**Which pressure gives the target lattice parameter c for GaInO3 (R-3)**

I searched for the pressure that gave GaInO3 (R-3) a lattice parameter c of 13.869 Å within 0.030 Å, calculating each setting with PBEsol in SIESTA. The calculations could only be run at 0, 4, 8 and 16 GPa.

Starting at 0 GPa, I got 14.146 Å.
Since pressure usually shortens the lattice parameters and the current value was too high, the next run went to 4 GPa. That run gave 14.006 Å.
A linear estimate from the previous two points gave about 7.9 GPa. I ran the nearest available setting, 8 GPa, which gave 13.874 Å.
Since that was close enough to 13.869 Å, no further runs were needed.